## Screening crystals that contain sodium by formation energy

The task is to find which of 11 crystals that contain sodium has a formation energy of -0.73 eV/atom, within 0.09 eV/atom. The formation energy is calculated for one candidate at a time with SevenNet-l3i5 in SevenNet 0.13.0. We start from the volume per atom of the candidates, taken from earlier calculations and collected in the table below.

```
candidate    structure  volume per atom (Å³)
KNaZn2F6         Fm-3m                 13.71
NaLi2F3         P2_1/m                 10.07
NaLiTe2           P3m1                 28.60
NaLiO2            P3m1                 10.98
NaLiS2            P3m1                 19.68
NaAgSe          P4/mmm                 24.27
NaTi2BiO6         C2/m                 15.73
Na4ZnTe2Cl2     I4/mmm                 27.70
NaLaTa2O6       P4/mmm                 13.21
Na3Bi         P6_3/mmc                 31.77
NaLiSe2           P3m1                 22.97
```

In earlier results for crystals that contain sodium, the formation energy has mostly been higher where the volume per atom is larger, so the volume per atom serves as a guide for picking candidates. We start with NaLiO2, which gives -1.16 eV/atom. The result is below the target. We move to a crystal with a larger volume per atom, NaLaTa2O6 at 13.21 Å³, and obtain -2.76 eV/atom. Here the rule of thumb fails: the result for NaLaTa2O6 lies further from the target. The volume per atom is only part of the picture, and the search continues. Since the value is too low, we pick Na4ZnTe2Cl2, whose volume per atom is larger at 27.70 Å³. The calculation gives -1.08 eV/atom. Fitting a straight line to the last two results places the target at a volume per atom of about 30.72 Å³. Na3Bi, at 31.77 Å³, is the closest of those left, and its result is -0.40 eV/atom. From a straight line through the last two points, the target should lie near a volume per atom of 29.79 Å³. Among the remaining candidates, NaLiTe2 (28.60 Å³) is closest, and it yields -0.68 eV/atom. This is the crystal the search was looking for.